At what biaxial strain in the (010) plane does MnFeCo2Ni4 (Pmm2) reach a volume per atom of 11.287 Å³, within 0.006 Å³? To find out, I run calculations with PBE in VASP. The calculations can be set up at -0.5, 0, +0.5 and +1 %, and at no other settings.

The run at 0 % comes out at 11.245 Å³. So far the result is too low. It is known that stretching a crystal usually gives it more volume. That points to +0.5 % as the next setting, and it gives 11.288 Å³. That is close enough to the target of 11.287 Å³, and the search stops after two runs. An interpolation between runs gives about +0.488 % for exactly 11.287 Å³.